Out of 10 crystals that contain zinc, we want the one with a transverse speed of sound of 4.46 km/s, give or take 0.07 km/s. Each candidate gets its own rigid-ion Morse run in LAMMPS.

Here's the mean atomic mass of each candidate. That part is known already.

```
candidate           mean atomic mass (u)
Mg3ZnO4 (Pm-3m)                       25
Mg5Zn2O7 (C2/m)                       26
MgZn4O5 (C2/m)                        37
MgZnO2 (P4/mmm)                       30
Sc2ZnSiO6 (P2_1/c)                    28
Ca4ZnO5 (R-3m)                        31
Zn2GeSnO6 (C2/m)                      42
Zn5CoO6 (P3m1)                        40
ZnNi3O4 (R-3m)                        38
Zn4SiSnO8 (F-43m)                     38
```

Here is a useful trend. Among crystals that contain zinc, when the mean atomic mass is higher, the transverse speed of sound is mostly lower. Earlier results show this. We follow it. Start with ZnNi3O4. It comes out at 4.08 km/s. That's below the target. We go for a lower mean atomic mass: MgZn4O5, with 37 u. Result: 4.09 km/s. Below target. Next is Ca4ZnO5, whose mean atomic mass is lower, at 31 u. We get 3.69 km/s. That's the wrong way for Ca4ZnO5, even though the rule of thumb said otherwise. So the mean atomic mass isn't everything. The search goes on. Since the value is too low, a lower mean atomic mass is looked for. Mg3ZnO4 (25 u) is chosen and gives 4.82 km/s. Too high. So next we want a higher mean atomic mass. That's Sc2ZnSiO6, at 28 u. It gives 4.51 km/s. That matches 4.46 km/s. This is the one. It took five runs.